Goal: among 9 crystals that contain nitrogen, find one with a mean nearest-neighbour distance of 1.688 Å (tolerance 0.020 Å). Each candidate is calculated separately in the unnamed plane-wave code at the r2SCAN level.

Listed below is the mean atomic mass of every candidate, known in advance.

```
candidate,structure,mean atomic mass (u)
Al4GaB7N12,P3m1,17.6
HfTaN,P4/nmm,124.5
Al3Ga5N8,P3m1,33.9
Y3Sc4GaN8,Pmmm,39.3
HfTi3CN3,R3m,47.0
Y3N2,R-3m,58.9
ScAlBN3,P3m1,20.8
Ta2VN3,Amm2,75.8
B2PN,Cm,16.7
```

For crystals that contain nitrogen, earlier results link a higher mean atomic mass with a larger mean nearest-neighbour distance in most cases. Candidates are picked with this in mind. Run 1 is HfTaN. Result: 2.204 Å. Since the value is too high, a crystal with a lower mean atomic mass is chosen next. This is Y3N2, with 58.9 u, and it gives 2.398 Å. Y3N2 does not fit the trend and moves the value away from the target. The mean atomic mass cannot be the whole story. To bring the value down, B2PN is chosen (mean atomic mass 16.7 u, lower). Result: 1.700 Å. That matches. Search done after three runs.